The aim was a volume per atom of 14.160 Å³ for TaW3Si8 (Pmmm), within 0.030 Å³, by varying the biaxial strain in the (001) plane. Calculations used SevenNet-l3i5 in SevenNet. Only 0, +1, +2 and +3 % are available as settings for the runs.

The run at 0 % gives 13.944 Å³. The current result is too low. Because stretching a crystal usually gives it more volume, the search moved to +2 %, which gave 14.365 Å³.

From a straight line through the last two results, the target lies at about +1.0 %. At +1 %, the closest setting, the value is 14.151 Å³. This lies within the tolerance, which ends the search after three runs.